Target: a shear modulus of 66 GPa, within 6 GPa, among 13 crystals of space group R3m that contain carbon. Each candidate is calculated in turn with MACE-MPA-0 in MACE.

From earlier calculations, the candidates have the following formation energies.

```
candidate  formation energy (eV/atom)
MoSiC2                           0.14
Si3GeC                           0.32
HfTa2MoC4                       -0.57
Zr2Hf2C3N                       -1.19
WGeC2                            0.47
NbVPC                           -0.60
GePb5C4                          1.23
ZrTaSiC                         -0.57
TaNb3B3C                        -0.59
TaSi7C8                         -0.19
TiCrC                           -0.36
HfWMoC2                         -0.25
TaAlWC                          -0.23
```

In crystals of space group R3m that contain carbon, earlier results link a higher formation energy mostly to a lower shear modulus. This trend guides which candidate comes next.

1. The shear modulus of HfTa2MoC4, the first candidate, comes out as 200 GPa.
2. Since the value exceeds the target, WGeC2 follows, with a higher formation energy (0.47 eV/atom) and a result of 68 GPa.

This crystal satisfies the target within tolerance and is the one sought.